## The thickness of a film with (100) faces at which AlFe2B2 (Cmmm) reaches a target work function

We look for the thickness of a film with (100) faces at which the work function of AlFe2B2 (Cmmm) reaches 4.78 eV within 0.01 eV, and answer this with PBEsol calculations in GPAW. Only the settings 4.3, 5.8, 7.2 and 8.7 Å are open to calculation.

The search begins at 5.8 Å, where the result is 4.82 eV. The value is too high. With only one run we cannot tell the direction, so we try 8.7 Å as well and obtain 4.94 eV. The result moves away from the target. A run on the other side, at 4.3 Å, gives 4.78 eV. With this value inside the tolerance, no further run is needed.